SevenNet-0 calculations in SevenNet are used to identify, among 10 crystals of the Cu3Au type, a crystal whose mean nearest-neighbour distance equals 3.087 Å within 0.020 Å. One candidate is calculated at a time.

Known values of the mean atomic mass are given for all candidates in the following table.

\begin{tabular}{lr}
\hline
candidate & mean atomic mass (u) \\
\hline
TaHg3 & 195.68 \\
MnZn3 & 62.77 \\
CrAu3 & 160.73 \\
LuAl3 & 63.98 \\
GaRu3 & 93.23 \\
Ag3Pt & 129.67 \\
Ti3Mn & 49.63 \\
FeNi3 & 57.98 \\
GaFe3 & 59.31 \\
TiPt3 & 158.28 \\
\hline
\end{tabular}

Candidates are selected on the basis that, for crystals of the Cu3Au type, earlier results mostly link a higher mean atomic mass with a larger mean nearest-neighbour distance.

For FeNi3, chosen as the starting candidate, the mean nearest-neighbour distance is found to be 2.499 Å. Since this result is too low, a crystal with a higher mean atomic mass is selected next: TaHg3, with 195.68 u, which gives 3.086 Å. This crystal is therefore the one sought, and the search was ended after two runs.